Using PET-OMAD-S in UPET, we seek the strain along [100] under uniaxial stress for which the maximum zone-centre phonon frequency without LO shift of Li2ClF (P4/mmm) comes to 494.16 cm⁻¹, allowing a tolerance of 2.00 cm⁻¹. Only the settings -1.5, 0, +1.5 and +3 % were available for the calculations, and any answer must be drawn from them.

At +1.5 %, the initial run gives 515.77 cm⁻¹. This is too high, and a single run does not show which way to go, so a second run is made at −1.5 %. It gives 495.41 cm⁻¹. That is close enough to the target of 494.16 cm⁻¹, and the search is complete after two runs.